Finding the share of Cl replaced by Br that gives NaCl (rock salt) a set electronic permittivity

We want to find the share of Cl replaced by Br at which the electronic permittivity of NaCl (rock salt) reaches 2.661, within 0.020. We answer this with calculations using PBE in Quantum ESPRESSO 7.5. Only the following settings are possible for the runs: 0, 25, 50, 75 and 100 %.

We begin with a run at 75 %. It gives 2.739.

The result is too high. One run is not enough to show the direction. So we also run at 50 %, which gives 2.651. This is within the tolerance, and the search is finished.